The task is to find the share of In replaced by Al at which GaIn3Te4 (I-42m) has a lattice parameter a of 8.2727 Å, within 0.0020 Å, using AM05 calculations in SIESTA. Here the choice is restricted: a run can be set up at 0, 33.3, 66.7 and 100 %, but nowhere else.

At 100 %, the starting point, the result is 8.0552 Å. A shortfall at the very edge of the range tells us where not to look. The search therefore continues on the one remaining side with 33.3 %, which returns 8.2762 Å. With the target somewhere between the runs at 33.3 % and 100 %, a calculation at 66.7 % follows and yields 8.2674 Å. Here the search comes up empty. Results for the neighbouring settings 33.3 % and 66.7 % enclose the target of 8.2727 Å, but both miss the tolerance. Closest is 33.3 %, at 8.2762 Å, and a straight line between the two results meets the target near 47 %.